## Which biaxial strain in the (110) plane gives CdTe (rock salt) the wanted Fermi velocity

The question for CdTe (rock salt) is which biaxial strain in the (110) plane gives a Fermi velocity of 5.86 ×10⁵ m/s within 0.01 ×10⁵ m/s. Runs with LDA in PySCF settle it. All crystals entered the calculations in structures previously relaxed with r2SCAN. The setting can take the values -1.5, -0.75, 0, +0.75 and +1.5 %, and runs at intermediate settings are not possible.

We start at 0 % and obtain 5.79 ×10⁵ m/s. The first value is too low, and one point gives no direction. The run at +1.5 % returns 5.64 ×10⁵ m/s. The straight line through the last two results meets the target at roughly -0.70 %. Running at the nearest setting, -0.75 %, gives 5.82 ×10⁵ m/s. A linear estimate from the last two runs puts the target near -1.25 %. We run at -1.5 %, the closest available setting, and obtain 5.86 ×10⁵ m/s. That meets the target of 5.86 ×10⁵ m/s within the tolerance. The search ends after four runs.